We look among 12 crystals of three elements for one whose maximum atomic spin moment is 6.92 μB, to within 0.10 μB. Each candidate is calculated separately with PBE+U in VASP.

The table lists the volume per atom of every candidate, taken from earlier calculations.

| candidate | volume per atom (Å³) |
|---|---|
| La8Fe4O17 (C2) | 14.04 |
| EuGa10Ru2 (Cmcm) | 17.30 |
| Eu2Ag7Rh3 (P2/m) | 20.54 |
| InFeF6 (P4_2nm) | 14.88 |
| FeB2O4 (C2/c) | 8.37 |
| EuIrGe (Pnma) | 20.53 |
| Fe3NiO6 (Pc) | 10.31 |
| BaFe2F8 (I422) | 16.27 |
| EuTlCo (Pnma) | 23.60 |
| Eu12Co6Sn (Im-3) | 30.13 |
| Li2Eu2Hg (P4/mbm) | 29.59 |
| K3V3O8 (P-3m1) | 15.49 |

In earlier results for crystals of three elements, volume per atom and maximum atomic spin moment mostly rise together: a larger volume per atom, a larger maximum atomic spin moment. That tells us where to look.

The first crystal calculated is Eu2Ag7Rh3. Result: 6.73 μB.

The value falls short. A larger volume per atom should help, so EuTlCo, at 23.60 Å³. It gives 6.78 μB.

Below target. Next is Li2Eu2Hg, with a larger volume per atom of 29.59 Å³. Result: 6.86 μB.

That fits, so the search stops with this crystal after three runs.